## On the thickness of a film with (11-20) faces required for a given surface energy in ZnSiN2 (R3m)

This page records a search for the thickness of a film with (11-20) faces that brings the surface energy of ZnSiN2 (R3m) to 1.274 J/m² (tolerance 0.004 J/m²), using PBEsol as implemented in VASP. Results can be obtained at 4.6, 6.1, 7.7 and 9.2 Å, but not at intermediate or further settings.

The first run, at 9.2 Å, gives 1.191 J/m². The value from the first run, taken at an end of the range, was too low. Since the search cannot go further in that direction, it proceeds to 7.7 Å, where the value is 1.263 J/m².

Since the last change was in the correct direction but insufficient, 6.1 Å is tried next and yields 1.273 J/m². This agrees with the target of 1.274 J/m² within the tolerance, and the search ends after three runs.